Locating the biaxial strain in the (001) plane at which Ti5Mo2C3N4 (Cm) attains a given density

Using Quantum ESPRESSO 7.5 with PBEsol, we determine the biaxial strain in the (001) plane at which the density of Ti5Mo2C3N4 (Cm) comes to 6.362 g/cm³, allowing a tolerance of 0.030 g/cm³. Runs are limited to -3, -1.5, 0, +1.5 and +3 %, and no intermediate settings are available.

Starting at +3 %, we obtain 6.182 g/cm³. Physically, stretching a crystal usually lowers its density. As the value so far is too low, the next run was made with 0 %, which yields 6.433 g/cm³. Drawing a straight line through the two most recent points gives about +0.8 % for the target. The closest setting we can use is +1.5 %, and it yields 6.308 g/cm³. The settings 0 % and +1.5 % are neighbours, and their results bracket the target of 6.362 g/cm³. Neither result is within the tolerance, so no setting satisfies the search. The best available is +1.5 %, which gives 6.308 g/cm³, while a linear estimate places the target at about +0.9 %.